The search concerns which of 9 crystals that contain arsenic has a maximum zone-centre phonon frequency without LO shift of 194.7 cm⁻¹ to within 10.0 cm⁻¹. Candidates are evaluated one by one using revPBE in GPAW. Below, the candidates are given with the volume per atom known from earlier calculations.

| candidate | structure | volume per atom (Å³) |
|---|---|---|
| MgBe2As2 | P-3m1 | 16.46 |
| In2AsP | P-4m2 | 28.43 |
| GaInAs2 | P-4m2 | 27.21 |
| Al2SbAs | P3m1 | 27.22 |
| Al3As2P | Imm2 | 23.01 |
| Al2AsP | P-4m2 | 22.55 |
| InBAsP | R3m | 20.27 |
| InAs | wurtzite | 30.10 |
| GaAs | zinc blende | 24.48 |

In previous results for crystals that contain arsenic, the volume per atom and the maximum zone-centre phonon frequency without LO shift tend to move in opposite directions, so a larger volume per atom is taken to indicate a lower maximum zone-centre phonon frequency without LO shift when candidates are selected.

The search begins with Al3As2P, for which a maximum zone-centre phonon frequency without LO shift of 403.2 cm⁻¹ is calculated.

The value exceeds the target, so a candidate with a larger volume per atom is chosen. For In2AsP (28.43 Å³), 275.5 cm⁻¹ is obtained.

The result lies above the target, and the next candidate is therefore InAs, whose volume per atom is larger at 30.10 Å³. A value of 197.8 cm⁻¹ is obtained.

This crystal is therefore the one sought, and the search was ended after three runs.